Among 12 films that contain niobium, we looked for one with a work function of 4.503 eV, within 0.050 eV. The work function was calculated with PBE in GPAW, candidate by candidate. Each candidate had a mean nearest-neighbour distance from previous calculations. These values are listed below.

```
candidate        crystal structure                    film  mean nearest-neighbour distance (Å)
TaNbWGe6(001)                    –  14 Å, W at the surface                                2.600
NbVC(11-20)                   P3m1                   4.5 Å                                2.024
TaNbWC3(010)                  Imm2                   4.4 Å                                2.134
Nb2TeC(100)                   Imm2                   9.6 Å                                2.315
NbC(001)                 rock salt                   4.5 Å                                2.135
Nb3Ga2(100)                 P4/mbm                   3.5 Å                                2.713
TaNbP4(010)                     Cm                   9.9 Å                                2.419
NbN(10-10)                       –  8 Å, Nb at the surface                                2.155
Nb3W2Mo(11-20)                P3m1                   9.1 Å                                2.709
Ta3NbC4(110)                P4/mmm                   6.7 Å                                2.165
Nb3AsP2(010)                  Imm2                  15.2 Å                                2.515
Ti3Ta2NbC6(100)               C2/m                   9.3 Å                                2.137
```

Among films that contain niobium, a larger mean nearest-neighbour distance had mostly gone with a larger work function in earlier results. We used this to choose.

The first candidate was Nb3AsP2(010). Its work function came out as 4.604 eV. That was too high. So a crystal with a smaller mean nearest-neighbour distance came next: TaNbP4(010), with 2.419 Å. It gave 4.484 eV. This was the one. It met the target of 4.503 eV, and the search ended after two runs.